The band gap was to come to 6.49 eV, within 0.20 eV, for one of 8 crystals of two elements. The candidates were calculated singly with LDA (VWN)+SOC in FLEUR. The structures used here came from an earlier relaxation with PBE.

The candidates, with their mean atomic mass as already known:

| candidate | mean atomic mass (u) |
|---|---|
| SrCl2 (fluorite) | 53 |
| TiGe (zinc blende) | 60 |
| MgS (rock salt) | 28 |
| SrF2 (fluorite) | 42 |
| CeN (rock salt) | 77 |
| CeO2 (fluorite) | 57 |
| LaN (rock salt) | 76 |
| GeSn (zinc blende) | 96 |

The candidates were ordered using earlier results for crystals of two elements: in those, a higher mean atomic mass mostly meant a smaller band gap. The calculation for CeO2, taken first, gave 1.76 eV. Too low, so the search moved to a lower mean atomic mass, choosing SrF2 at 42 u. It gave 6.40 eV. That result was within the tolerance, and the search among the crystals ended with this one.